Which of 9 films with (010) faces that contain phosphorus has an electron affinity of 4.28 eV, within 0.05 eV? Calculations with PBE in VASP, one candidate at a time, can find out.

The table below lists the band gap of each candidate, taken from earlier calculations.

| candidate | crystal structure | film | band gap (eV) |
|---|---|---|---|
| Al3InSb2P2(010) | Cm | 6.3 Å | 0.4 |
| AlIn3P4(010) | Cm | 6.2 Å | 0.7 |
| Al2GaAs2P(010) | – | 12 Å, P at the surface | 1.1 |
| AlGa2SbPN(010) | – | 7 Å, Sb at the surface | 1.5 |
| Al2InAsP2(010) | – | 12 Å, As at the surface | 1.0 |
| Al2Ga2InAs2P3(010) | Cm | 6.0 Å | 0.5 |
| Bi4PClO4(010) | C2/m | 3.9 Å | 1.2 |
| GaAlP2(010) | Pmc2_1 | 6.7 Å | 1.6 |
| Ga3As2P(010) | Imm2 | 6.0 Å | 0.5 |

For films with (010) faces that contain phosphorus, earlier calculations suggest that the electron affinity is mostly smaller when the band gap is larger. The choice of candidates follows that trend.

A calculation for AlGa2SbPN(010) opens the search and yields 3.62 eV. Below the target, then. Next in line is Al2GaAs2P(010), chosen for its smaller band gap of 1.1 eV, and it gives 4.19 eV. Going by a straight line through the last two results, the target should sit at a band gap of about 1.0 eV. Next comes Al2InAsP2(010) (1.0 eV), giving 4.27 eV. This is the crystal the search was looking for, found after three runs.